# Which biaxial strain in the plane normal to [111] yields the wanted pressure in CdSe (zinc blende)

At what biaxial strain in the plane normal to [111] does the pressure of CdSe (zinc blende) reach 1.34 GPa, within 0.10 GPa? Calculations with LDA in the unnamed plane-wave code answer this. Calculations can be done for -2.5, -2.08, -1.67, -1.25, -0.83, -0.42, +0.42 and +2.5 % and for no other setting.

The first run, at -1.67 %, gives 1.05 GPa. Current value: too low. Because stretching a crystal lowers the pressure in it, we move to -2.5 %. Result: 1.58 GPa. The linear estimate from the last two runs is about -2.12 %. We take -2.08 %, the nearest available, and obtain 1.31 GPa. This meets the target, 1.34 GPa, within the tolerance. The search took three runs.